# CaO (rock salt): reaching a target minimum optical phonon frequency by varying the biaxial strain in the (111) plane

Question: at which biaxial strain in the (111) plane does the minimum optical phonon frequency of CaO (rock salt) reach 281.62 cm⁻¹, within 2.00 cm⁻¹? Calculations with r2SCAN+D3(BJ)-ATM in the unnamed plane-wave code answer it. Runs are available only at -1.6, -0.8, +0.8 and +1.6 %.

At +1.6 %, the first run gives 272.25 cm⁻¹.

Since the first value was too low and came from an end setting, the search can only move one way. It moves to -0.8 %, which gives 298.07 cm⁻¹.

By a straight line through the last two results, the target lies near +0.73 %. So the next run is at +0.8 %. It gives 281.41 cm⁻¹.

This meets the target of 281.62 cm⁻¹. No further runs.